Target: a transverse speed of sound of 3.78 km/s, within 0.08 km/s. Candidates: 12 crystals that contain barium. Method: LDA in GPAW, one calculation at a time. Earlier calculations give the volume per atom of each candidate:

\begin{tabular}{lr}
\hline
candidate & volume per atom (Å³) \\
\hline
BaSnO3 (cubic perovskite) & 13.58 \\
Ba2ZrTiO6 (Fm-3m) & 13.18 \\
BaMg2Sb2 (P-3m1) & 30.56 \\
BaGeO3 (cubic perovskite) & 11.71 \\
BaTiO3 (cubic perovskite) & 12.29 \\
BaSr3Li4P4 (C2/m) & 21.73 \\
BaSrZrSnO6 (F-43m) & 13.55 \\
BaSrLi2P2 (Imm2) & 22.60 \\
BaPbO3 (cubic perovskite) & 15.16 \\
Ba2TaSbO6 (Fm-3m) & 14.84 \\
Ba2AgAuBi2 (P-6m2) & 30.81 \\
BaLiAs (P-6m2) & 25.50 \\
\hline
\end{tabular}

The choice rests on earlier results for crystals that contain barium. In these, the transverse speed of sound mostly falls as the volume per atom rises.

1. Start with BaSr3Li4P4. Result: 3.31 km/s.
2. The last result is too low. So a crystal with a smaller volume per atom is next: BaPbO3, with 15.16 Å³. It gives 2.93 km/s.
3. With BaPbO3 the result got worse, not better. So the volume per atom is not the whole story. The search continues. Since the result is too low, the next candidate has a smaller volume per atom. This is BaGeO3, with 11.71 Å³. Its result: 4.23 km/s.
4. Linear estimate from the last two results: a volume per atom of about 12.90 Å³. The nearest remaining candidate is Ba2ZrTiO6 (13.18 Å³). Result: 4.20 km/s.
5. The result is above the target. So the next pick is BaSnO3, with a larger volume per atom of 13.58 Å³. It gives 3.76 km/s.

The result is within the tolerance. The search ends with this crystal.